Finding the biaxial strain in the (001) plane that gives BAs (zinc blende) a chosen volume per atom

The question here is at which biaxial strain in the (001) plane the volume per atom of BAs (zinc blende) reaches 13.3 Å³, to within 0.1 Å³. We answer it with GFN1-xTB calculations in tblite 0.8.0. Only the settings -1.5, 0, +1.5 and +3 % are available for runs.

A first calculation at 0 % yields 13.1 Å³.

The value so far is too low. Since stretching a crystal usually gives it more volume, the next run moves to +1.5 %, which gives 13.3 Å³. This meets the target of 13.3 Å³ within the tolerance, so no further runs are needed.